Which of 8 crystals that contain antimony has an effective hole mass of 0.13 mₑ, within 0.01 mₑ? The effective hole mass is calculated with PBE in VASP, one candidate at a time. The band gap of each candidate is known from earlier calculations and is listed below.

```
candidate     structure  band gap (eV)
Al6Ga2SbP7           Cm          0.586
Al5Sb2As3          Imm2          0.836
ScGaSb2Te5Se         Pm          0.462
Al2GaSbAs2        I-4m2          0.741
AlInSbP              Cm          0.406
Ag6BiSbSe6           R3          0.707
Al12Sb2AsP9          Cm          0.578
VBi2SbO8            I-4          2.342
```

Among crystals that contain antimony, earlier results show a common trend: the larger the band gap, the larger the effective hole mass, in most cases. This trend directs the search.

1. The first candidate is VBi2SbO8. Its effective hole mass comes out as 1.28 mₑ.
2. Since the value exceeds the target, we turn to a crystal with a smaller band gap, AlInSbP (0.406 eV). Its result is 0.12 mₑ.

This crystal is the one sought, and the search ends.